Among 15 crystals of space group P-3m1, the task is to find one with a minimum optical phonon frequency of 125.8 cm⁻¹, within 4.0 cm⁻¹. Candidates were run with PET-OMat-S in UPET, one by one. Below, each candidate is listed with its bulk modulus as found in earlier calculations.

| candidate | bulk modulus (GPa) |
|---|---|
| NiPdBi2 | 87.6 |
| Zr2CrCN2 | 242.3 |
| KIrS2 | 69.0 |
| SrCaCu2Sb2 | 49.3 |
| AlAgTe2 | 53.7 |
| Zr4NbCrN6 | 241.7 |
| VMo3N4 | 349.0 |
| NaLi2LaBi2 | 32.7 |
| CrGeTe2 | 52.7 |
| CuAuSb2 | 77.3 |
| CoIr2Ru3 | 279.4 |
| MgCd2Se2S | 65.9 |
| ZrV2N3 | 233.3 |
| CoNi3Si2 | 211.6 |
| Al6Co2NiIr3 | 193.0 |

For crystals of space group P-3m1, previous calculations suggest a simple rule: where the bulk modulus is higher, the minimum optical phonon frequency is mostly higher. The next candidate is picked accordingly.

Starting with AlAgTe2, the calculated minimum optical phonon frequency is 48.8 cm⁻¹.

Too low, so we looked for a higher bulk modulus. The choice is CoIr2Ru3, whose bulk modulus is 279.4 GPa, and the result is 70.6 cm⁻¹.

The result lies below the target. We therefore moved to a higher bulk modulus and tried VMo3N4 (349.0 GPa), which gives 125.7 cm⁻¹.

That settles it. This crystal is the one looked for, after three runs in total.